At which strain along [11-20] under uniaxial stress does the minimum direct gap of MgZnCd2S4 (P3m1) come to 1.478 eV, within 0.007 eV? We settle this by calculations with PBEsol in Quantum ESPRESSO. Calculations are available only at the following settings: -3.6, -2.4, -1.2 and 0 %.

A first calculation at 0 % yields 1.510 eV. Starting at the limit of the range, the first run gave too high a value. The remaining settings all lie on one side of it. Of these, -1.2 % comes next. Its run gives 1.475 eV. Since this agrees with 1.478 eV within the tolerance, the search is complete after two runs.